Question: at what biaxial strain in the plane normal to [111] is the pressure of Si (diamond) equal to 2.32 GPa, within 0.30 GPa? Method: PBEsol calculations with the unnamed plane-wave code. Keep in mind that runs can be done at -2.08, -1.25, -0.83 and -0.42 % and nowhere in between.

Start with -0.83 %: the result is 1.22 GPa. The value is too low. Since stretching a crystal lowers the pressure in it, the next setting to try is -1.25 %, which gives 1.86 GPa.

That step went the right way but not far enough, so we go on to -2.08 %. It gives 3.16 GPa. The target 2.32 GPa falls between the results of the neighbouring settings -2.08 % and -1.25 %. Both are outside the tolerance, so no setting succeeds. The nearest is -1.25 % with 1.86 GPa, and a line through both results crosses the target at roughly -1.54 %.